Runs with r2SCAN in VASP determine at which pressure the Fermi velocity of Si2SnC (R3m) comes to 10.09 ×10⁵ m/s, within 0.08 ×10⁵ m/s. The crystal structures had been relaxed with rev-vdW-DF2 before these calculations. The settings open to calculation are 0, 2, 4 and 8 GPa, and no others.

The search starts at 0 GPa, with a result of 9.85 ×10⁵ m/s.

Because the first run, at the end of the range, already came out too low, the search moves to the remaining side and continues with 2 GPa: 10.24 ×10⁵ m/s. No available setting gives 10.09 ×10⁵ m/s within the tolerance. It falls between the results for 0 GPa and 2 GPa, and the closer of these is 2 GPa, with 10.24 ×10⁵ m/s. Linear interpolation suggests about 1.2 GPa.